# Finding the biaxial strain in the (0001) plane that gives CsMnI3 (P6_3/mmc) a target volume per atom

For CsMnI3 (P6_3/mmc), we search for the biaxial strain in the (0001) plane that gives a volume per atom of 40.239 Å³ within 0.200 Å³, using PBE in GPAW. Runs exist only at the following settings: -3.6, -2.4, -1.2 and 0 %.

At 0 %, the first calculation yields 42.257 Å³.
The current value is too high, and stretching a crystal usually gives it more volume. The search therefore continues with -1.2 %, where it finds 41.403 Å³.
From a linear estimate through the last two points, the target lies near -2.8 %. We take -2.4 %, the nearest setting, and get 40.566 Å³.
The value moves toward the target without reaching it. We continue to -3.6 % and obtain 39.746 Å³.
The search ends without a match. The target of 40.239 Å³ lies between the results for the neighbouring settings -3.6 % and -2.4 %, yet both miss the tolerance. Of the two, -2.4 % comes closest with 40.566 Å³. Linear interpolation puts the target at roughly -2.9 %.

This table collects the runs described so far and keeps their order of execution.

| strain (%) | volume per atom (Å³) |
|---|---|
| 0 | 42.257 |
| -1.2 | 41.403 |
| -2.4 | 40.566 |
| -3.6 | 39.746 |